**Screening films with (010) faces for electron affinity**

Which of 15 films with (010) faces has an electron affinity of 2.537 eV, within 0.080 eV? The electron affinity is calculated with HSE06@PBE in GPAW, one candidate at a time. All calculations use crystal structures relaxed previously with PBE.

The following values of band gap come from earlier calculations on the candidates.

```
candidate,crystal structure,film,band gap (eV)
AlH3(010),Pnnm,3.7 Å,4.42
Al2Ga2AsP3(010),Cm,5.9 Å,1.76
Na2ZnGeO4(010),C2/m,7.6 Å,2.98
AlGa2P3(010),Imm2,11.7 Å,1.87
Al4SbAs3(010),Cm,10.4 Å,1.31
CaF2(010),Pnma,5.5 Å,8.89
Li2ZrO3(010),C2/c,4.5 Å,3.64
BaS2(010),C2/c,4.8 Å,2.95
SiGe5(010),Imm2,"6.1 Å, H-capped",1.88
SnS(010),Pnma,4.0 Å,1.84
Ge2TeS(010),Cm,6.0 Å,1.25
RbAuBr3(010),C2/m,11.2 Å,1.64
Al5GaAs4P2(010),Cm,12.0 Å,1.73
Ge2SnTe2S(010),Cm,6.3 Å,0.94
Zn2CdSe2S(010),Cm,4.1 Å,3.23
```

Among films with (010) faces, a larger band gap has mostly gone with a smaller electron affinity in earlier results. The search uses this to pick the next candidate.

First, Al5GaAs4P2(010) is calculated: 3.995 eV.

Since the value is above the target, AlH3(010) is chosen for its larger band gap of 4.42 eV. Its result is 2.543 eV.

The crystal matches the target of 2.537 eV. The search ends after two runs.